The aim here is to find the pressure for which TiSnPb2O6 (P4mm) has a volume per atom of 12.57 Å³, within 0.04 Å³, using LAK calculations in VASP. Runs are limited to 0, 3, 6 and 12 GPa, and no intermediate settings are available.

A first calculation is made at 0 GPa and gives 13.46 Å³.
So far the value is too high. It is known that pressure lowers the volume per atom. The search therefore moves to 3 GPa, which gives 13.19 Å³.
From the last two runs, a linear estimate puts the target at roughly 9.9 GPa. The run at 12 GPa, the nearest available setting, gives 12.57 Å³.
This lies within the tolerance, and the search is complete after three runs in total.